A search is made among 14 crystals that contain palladium for a maximum atomic spin moment of 3.914 μB, within 0.100 μB. One candidate at a time is calculated, with PBEsol in FLEUR MaX-R8.1. Relaxation of the structures was done earlier, with PBE, a different method.

The candidates and their density of states near the Fermi level, taken from earlier calculations:

```json
[
  {"candidate": "NdPd2As2", "structure": "I4/mmm", "DOS within 0.2 eV of the Fermi level (states/eV per atom)": 3.490},
  {"candidate": "FeAuPd6", "structure": "P4/mmm", "DOS within 0.2 eV of the Fermi level (states/eV per atom)": 1.000},
  {"candidate": "MnCuPd2", "structure": "Pmmm", "DOS within 0.2 eV of the Fermi level (states/eV per atom)": 0.401},
  {"candidate": "Ni5Pd3", "structure": "I4/mmm", "DOS within 0.2 eV of the Fermi level (states/eV per atom)": 1.679},
  {"candidate": "Fe2Ni3Pd2Ru", "structure": "Pmm2", "DOS within 0.2 eV of the Fermi level (states/eV per atom)": 1.116},
  {"candidate": "Fe3Pd2", "structure": "R-3m", "DOS within 0.2 eV of the Fermi level (states/eV per atom)": 1.050},
  {"candidate": "NiPd", "structure": "C2/m", "DOS within 0.2 eV of the Fermi level (states/eV per atom)": 1.588},
  {"candidate": "CoPd", "structure": "P3m1", "DOS within 0.2 eV of the Fermi level (states/eV per atom)": 1.045},
  {"candidate": "Mn2Ni3Pd3", "structure": "P-4m2", "DOS within 0.2 eV of the Fermi level (states/eV per atom)": 0.931},
  {"candidate": "Co2PdPt", "structure": "Pmmm", "DOS within 0.2 eV of the Fermi level (states/eV per atom)": 1.236},
  {"candidate": "MnZnPd2", "structure": "Pmmm", "DOS within 0.2 eV of the Fermi level (states/eV per atom)": 0.312},
  {"candidate": "NiPd", "structure": "WC type", "DOS within 0.2 eV of the Fermi level (states/eV per atom)": 2.037},
  {"candidate": "Fe3CoNiPd", "structure": "P4mm", "DOS within 0.2 eV of the Fermi level (states/eV per atom)": 1.116},
  {"candidate": "CoPd", "structure": "CsCl type", "DOS within 0.2 eV of the Fermi level (states/eV per atom)": 1.693}
]
```

Earlier results for crystals that contain palladium show that those with a higher density of states near the Fermi level mostly have a smaller maximum atomic spin moment. This was used to guide the choice.

For Mn2Ni3Pd3, taken first, the maximum atomic spin moment is 3.688 μB.

Below target, so the next candidate has a lower density of states near the Fermi level: MnCuPd2 at 0.401 states/eV per atom, giving 3.876 μB.

The crystal sought has been found.